### Cu3AgO2 (R-3m): finding the pressure that gives the wanted volume per atom

The task is to find the pressure that brings the volume per atom of Cu3AgO2 (R-3m) to 12.85 Å³, within 0.08 Å³. Calculations with PBEsol in GPAW answer it. At present the workflow accepts just the settings 0, 4, 8 and 16 GPa.

The first run, at 4 GPa, gives 13.27 Å³. The current value is too high, and pressure lowers the volume per atom. The next run therefore uses 16 GPa and returns 12.14 Å³. A straight line through the last two runs reaches the target at about 8.5 GPa. The nearest available setting is 8 GPa, and it gives 12.83 Å³. This falls within the tolerance, which completes the search in three runs.